The question is which number of layers brings the electron affinity of GeSe (Pnma) to 3.781 eV, within 0.010 eV. Runs with LDA in GPAW 26.7.0 are used to find it. Structural relaxation preceded these calculations and was done with rVV10. The available runs cover the settings 1, 2, 3 and 4 layers. No other setting can be run.

Starting at 3 layers, the calculation returns 4.016 eV. The value exceeds the target. A second setting, 2 layers, is tried to see how the result responds. It gives 3.938 eV. The last step went the right way but not far enough. The next run is at 1 layer, further on. It gives 3.777 eV. This value is within the tolerance. The search ends after three runs.